## Tuning the change in volume per atom of LuYAl2O6 (I-42m) through the pressure

Using the unnamed code at the r2SCAN level, I search for the pressure that brings the change in volume per atom of LuYAl2O6 (I-42m) to -5.778 %, with a tolerance of 0.300 %. The settings available to me were 5, 10, 15 and 20 GPa, and I have no results in between.

At 10 GPa, the first calculation yields -4.135 %. The value so far exceeds the target. To find the right direction, I make a second run at 5 GPa and find -2.182 %.

Drawing a straight line through the two most recent results, I place the target at about 14.2 GPa. The calculation at 15 GPa, the closest setting available, yields -5.905 %. This is close enough to -5.778 % to meet the tolerance, and I stopped there.